Task: find which of 13 crystals of space group P-3m1 has an effective electron mass of 2.0 mₑ, within 0.1 mₑ. Effective electron mass calculated one candidate at a time with r2SCAN in VASP. Known values of band gap from previous calculations, per candidate:

\begin{tabular}{lr}
\hline
candidate & band gap (eV) \\
\hline
Rb2PdC2 & 1.686 \\
K3MgCd2F9 & 4.944 \\
LaYSc2O6 & 3.703 \\
Ba3As2S8 & 1.577 \\
LaSc2AlO6 & 3.547 \\
Na2PdC2 & 0.991 \\
Zr3SnPb2O9 & 2.629 \\
Zr2TiO6 & 2.360 \\
Y2CuAgO4 & 2.286 \\
K3NaCr2O8 & 3.093 \\
Mg3P2 & 1.627 \\
ScBiO3 & 2.172 \\
BaSr2Sn3O9 & 1.937 \\
\hline
\end{tabular}

Previous results for crystals of space group P-3m1: larger band gap, mostly larger effective electron mass. Used to order the candidates.

1. Run 1, Y2CuAgO4: effective electron mass 1.2 mₑ.
2. Below target, so larger band gap next: K3NaCr2O8, band gap 3.093 eV, gives 5.2 mₑ.
3. Linear estimate: band gap about 2.447 eV. Closest remaining candidate Zr2TiO6 (2.360 eV): 2.0 mₑ.

That meets the target of 2.0 mₑ, so this crystal is the one looked for. Stopped after three runs.